### Matching a wanted change in volume per atom within point defects in crystals that contain indium

This section looks for a change in volume per atom of −1.34 %, within 0.10 %, among 12 point defects in crystals that contain indium. We compute the change in volume per atom of each candidate separately, with PBE+D3(BJ) in the unnamed plane-wave code. The distance to the site's neighbours of each candidate is known from earlier calculations. The values are listed below.

```
candidate,crystal structure,defect,mean distance to neighbours (Å)
Ga3InTeSe3,P3m1,"As-doped, cell of 32 atoms",2.6260
Ga3InSeS3,P3m1,"P-doped, cell of 32 atoms",2.3120
GaInTeSe,Cm,"Sb-doped, cell of 32 atoms",2.7329
GaIn3Te2Se2,P3m1,"Sb-doped, cell of 32 atoms",2.6673
InSe,P6_3/mmc,"Sb-doped, cell of 32 atoms",2.7656
Ga3InSe2S2,P3m1,"Pb-doped, cell of 32 atoms",2.7037
In4Te2SeS,P3m1,"25% Bi, −3% biaxial strain in the (0001) plane",3.0080
Ga3In3Te4Se2,Cm,"Br-doped, cell of 36 atoms",2.8137
GaInS2,P-6m2,25% Br,2.8713
GaIn3S4,P3m1,"Sn-doped, cell of 32 atoms",2.6294
GaIn2Se3,P1,"Cd-doped, cell of 36 atoms",2.6707
In4TeSe2S,P3m1,"Bi-doped, cell of 32 atoms",2.8477
```

Among point defects in crystals that contain indium, earlier results link a larger distance to the site's neighbours to a larger change in volume per atom in most cases. This guides the search.

We start with GaInS2 with 25% Br. The calculated change in volume per atom is 1.10 %.

Since the result is too high, As-doped Ga3InTeSe3 comes next. Its distance to the site's neighbours of 2.6260 Å is smaller. The calculation gives −2.09 %.

From the last two results, a linear estimate gives a distance to the site's neighbours of about 2.6837 Å. Among the remaining crystals, Cd-doped GaIn2Se3 is nearest, at 2.6707 Å. The calculation gives 0.31 %.

By a straight line through the last two results, the target needs a distance to the site's neighbours of about 2.6400 Å. We pick Sn-doped GaIn3S4, whose distance to the site's neighbours of 2.6294 Å is closest. It gives −0.01 %.

The search aimed at −1.34 %. From the results and the guiding rule, the distance to the site's neighbours of the wanted crystal should fall between 2.6260 Å and 2.6294 Å. No untried candidate lies there. The value for As-doped Ga3InTeSe3, −2.09 %, came closest. The search therefore ended without a result.